## Effective electron mass of crystals of three elements: search for a target value

The aim is a crystal among 11 crystals of three elements whose effective electron mass is 0.19 mₑ, within 0.01 mₑ. The effective electron mass is obtained with PBEsol in GPAW for one candidate after another. The table lists the minimum direct gap of each candidate from earlier calculations.

| candidate | structure | minimum direct gap (eV) |
|---|---|---|
| SiPb6O8 | F-43m | 2.3 |
| Zn2TeSe | P-4m2 | 0.9 |
| ZnPbS2 | P3m1 | 1.4 |
| KTlI2 | P-3m1 | 2.8 |
| GeSn3O8 | Immm | 1.0 |
| Cs2SnCl6 | Fm-3m | 2.6 |
| ZrPCl | P-4m2 | 0.7 |
| Sr3SeO2 | P-3m1 | 1.8 |
| Li6ZnS4 | P6_3mc | 2.9 |
| AgAsO2 | C2/m | 2.1 |
| ZnPbSe2 | P3m1 | 1.3 |

Earlier data on crystals of three elements show that the effective electron mass is mostly larger where the minimum direct gap is larger. This holds for crystals of three elements and directs the search.

The first candidate is KTlI2, with an effective electron mass of 0.35 mₑ.

This is too high, so a crystal with a smaller minimum direct gap is next: AgAsO2, at 2.1 eV. It gives 0.59 mₑ.

With AgAsO2, the result moves the wrong way despite the rule of thumb, so the minimum direct gap does not explain everything. The search proceeds. Since the value is above the target, ZrPCl is chosen for its smaller minimum direct gap of 0.7 eV. Its result is 0.20 mₑ.

This crystal meets the target of 0.19 mₑ, so the search stops here.